# Finding the biaxial strain in the (001) plane that gives Ag2S (Cmcm) its desired volume per atom

The aim here is to find the biaxial strain in the (001) plane at which Ag2S (Cmcm) attains a volume per atom of 20.09 Å³, to within 0.01 Å³. The answer comes from calculations with PET-MAD-S 1.6, run in UPET 0.3.1. Within this study, a crystal can be computed at -2.4, -1.6, -0.8 and 0 % only.

The first run, at -1.6 %, gives 20.18 Å³.

It is well established that stretching a crystal usually gives it more volume. As the current result was too high, the setting -2.4 % was the sensible next choice, and it returned 20.09 Å³. The value is acceptably close to 20.09 Å³, and no further runs are required.